## Identifying, among crystals that contain oxygen, a crystal with a specified band gap

The aim here is to identify, among 15 crystals that contain oxygen, a crystal whose band gap equals 4.8 eV within 0.2 eV. Candidates are calculated one after another with PBEsol+D3(BJ) in GPAW 26.7.0.

The candidates, together with their volumes per atom from earlier calculations, are listed below.

| candidate | structure | volume per atom (Å³) |
|---|---|---|
| Cu2O | Pn-3m | 12.452 |
| Al2O3 | R3m | 9.076 |
| Li2O | antifluorite | 7.957 |
| ZnO | wurtzite | 11.590 |
| LaLuO3 | cubic perovskite | 14.530 |
| Ba2NaBrO6 | Fm-3m | 13.365 |
| Ba2LiBrO6 | Fm-3m | 12.690 |
| LiAlO2 | P6_3/mmc | 9.767 |
| ZnO | zinc blende | 11.577 |
| AlInO3 | R3c | 10.073 |
| SiO2 | P3_221 | 12.391 |
| MgO | rock salt | 9.129 |
| KBa2BrO6 | Fm-3m | 14.563 |
| GaCuO2 | R-3m | 10.966 |
| SrMg2CO | P3m1 | 14.911 |

Earlier results for crystals that contain oxygen show that those with a larger volume per atom mostly have a smaller band gap, and this guides the choice of candidates.

The first calculation, for SrMg2CO, gives a band gap of 0.0 eV. The result lies below the target. A candidate with a smaller volume per atom is therefore selected, namely LiAlO2, at 9.767 Å³, and its calculation yields 3.9 eV. A straight line through the last two results places the target at a volume per atom of about 8.580 Å³. Of the remaining candidates, Al2O3 comes closest, with 9.076 Å³, and gives 4.1 eV. Being too low, this value points to a crystal with a smaller volume per atom. Li2O, with 7.957 Å³, is calculated next and gives 4.9 eV. With this value, the crystal meets the target of 4.8 eV and the search is complete after four runs.